Locating a crystal with a given longitudinal speed of sound among crystals of three elements

The search is among 10 crystals of three elements. The target is a longitudinal speed of sound of 9.403 km/s, within 0.200 km/s. Calculations are made singly, with MACE-MPA-0 in MACE 0.3.16.

For each candidate, volume per atom has already been calculated. The results are given in the table.

| candidate | volume per atom (Å³) |
|---|---|
| Ti4C3N (Pm-3m) | 10.02 |
| W3Mo5N8 (P-6m2) | 9.92 |
| TaAlCu (Imma) | 14.44 |
| Cr2AlB (P6_3/mmc) | 11.52 |
| TaNb2N5 (Cmc2_1) | 13.11 |
| LuYHg6 (R-3m) | 23.38 |
| AlIn5N6 (P31m) | 15.05 |
| Y6FeCu3 (P-6) | 23.76 |
| Co2RhMo (P4/mmm) | 12.70 |
| ScAlO3 (P4/mbm) | 9.58 |

Earlier results are available for crystals of three elements. They show that those with a larger volume per atom mostly have a lower longitudinal speed of sound, and the candidates are chosen accordingly.

The first candidate is W3Mo5N8. Its longitudinal speed of sound comes out as 7.873 km/s. The value is too low. The next candidate, ScAlO3, has a smaller volume per atom (9.58 Å³). For it, 9.321 km/s is obtained. The target of 9.403 km/s is met by this crystal. The search stops here.